This workflow looks for the pressure that brings the lattice parameter b of Sb4Te3Se3 (C2/m) to 4.12 Å, with a tolerance of 0.01 Å. The calculations use LDA in CP2K. No run can be made at settings other than 0, 1.5, 3 and 6 GPa.

The search starts at 0 GPa, where the result is 4.15 Å.

A result that is too high can be corrected with a known relation, namely that pressure usually shortens the lattice parameters. Following it, the search continues at 1.5 GPa, which gives 4.12 Å.

The search is complete after two runs, because this value is within the tolerance.